BN (wurtzite): uniaxial strain along x required for a specified volume per atom

The volume per atom of BN (wurtzite) depends on the uniaxial strain along x, and PBE runs in the unnamed plane-wave code are used to find where it reaches 5.94 Å³, within 0.01 Å³. The workflow accepts -3, -2.4, -1.8, -1.2, -0.6 and 0 % as settings and no others.

A first calculation at 0 % gives 5.97 Å³. -1.2 % is chosen next because the value is too high and stretching a crystal usually gives it more volume. The calculation returns 5.90 Å³. From the last two runs, a linear estimate places the target at about -0.51 %. At -0.6 %, the nearest setting available, the result is 5.93 Å³. With this result inside the tolerance, the workflow finishes after three runs.

For reference, the runs described above appear below in the order of execution.

| strain (%) | volume per atom (Å³) |
|---|---|
| 0 | 5.97 |
| -1.2 | 5.90 |
| -0.6 | 5.93 |